### Target band gap within crystals that contain indium

Which of 11 crystals that contain indium has a band gap of 1.6 eV, within 0.1 eV? The band gap is calculated with LDA in VASP 6.6.1, one candidate at a time. Structures were relaxed beforehand with PBE. Each candidate's mean atomic mass is known beforehand, as listed below.

<table>
<tr><th>candidate</th><th>structure</th><th>mean atomic mass (u)</th></tr>
<tr><td>In6Co2CuAu3</td><td>P2/m</td><td>121.8</td></tr>
<tr><td>Y2ScInN4</td><td>I-4m2</td><td>49.2</td></tr>
<tr><td>GaInN2</td><td>Pmc2_1</td><td>53.1</td></tr>
<tr><td>Ga2InN3</td><td>Cm</td><td>49.4</td></tr>
<tr><td>InCuPd</td><td>P3m1</td><td>94.9</td></tr>
<tr><td>InAu2Sb3</td><td>P3m1</td><td>145.7</td></tr>
<tr><td>KIn2AgSe4</td><td>I-4</td><td>86.6</td></tr>
<tr><td>Al3In2BN6</td><td>Cm</td><td>33.8</td></tr>
<tr><td>YScAlInN4</td><td>Pmm2</td><td>41.5</td></tr>
<tr><td>ScInO3</td><td>R32</td><td>41.6</td></tr>
<tr><td>YSc2In2N5</td><td>Imm2</td><td>47.8</td></tr>
</table>

The choice is guided by earlier results for crystals that contain indium: where the mean atomic mass is higher, the band gap is mostly smaller.

Y2ScInN4 is run first and yields 0.7 eV.

Below the target. A lower mean atomic mass is tried with Al3In2BN6 (33.8 u), which gives 1.6 eV.

This crystal is the one looked for, found after two runs.